The share of Sc replaced by Hf at which the lattice parameter b of Sc2AlGa (Cmmm) reaches 7.967 Å, within 0.010 Å, is sought by calculations with MACE-MPA-0 in MACE. Runs are possible only at the following settings: 0, 25, 50, 75 and 100 %.

At 75 %, a value of 8.188 Å is obtained in the first run. This is too high, and one run does not show which way to go, so a second run is made at 100 %. It gives 8.220 Å. Since the last step was in the wrong direction, 25 % is tried instead. It yields 8.080 Å. The change was in the right direction but too small. A further step to 0 % is made and gives 7.970 Å. This lies within the tolerance of the target, and the search is stopped here.